This section follows a search for the pressure that brings the volume per atom of BaSrTi2O6 (Pm) to 12.64 Å³, with a tolerance of 0.03 Å³, based on PBE runs in GPAW 26.7.0. Runs are available at 0, 2, 4 and 6 GPa and at no other settings, which means the setting in question can only be one of these.

A first calculation at 0 GPa yields 12.88 Å³.

It is known that pressure lowers the volume per atom. With the current value too high, this pointed the search toward 2 GPa, and the run there gave 12.65 Å³. Since the value is within the tolerance, the search ends at this run, having used two runs in total.